Adjusting the pressure to reach a required volume per atom of Sr2ZrNbO6 (P4/mmm)

A volume per atom of 14.03 Å³, within 0.03 Å³, is targeted for Sr2ZrNbO6 (P4/mmm) by varying the pressure. All runs were made in SevenNet 0.13.0 with SevenNet-l3i5. Apart from 0, 1.5, 3, 4.5 and 6 GPa, no settings are accessible to the runs.

The initial run was done at 0 GPa and yields 14.22 Å³.

The value so far is too high. Since pressure lowers the volume per atom, the next run uses 1.5 GPa, which gives 14.08 Å³.

The direction was correct but the step was too short. At 3 GPa, further along, 13.95 Å³ is obtained.

The search ends without a match. The settings 1.5 GPa and 3 GPa are neighbours and bracket the target of 14.03 Å³, yet both results lie outside the tolerance. 1.5 GPa comes closest, giving 14.08 Å³, and linear interpolation places the target at about 2.1 GPa.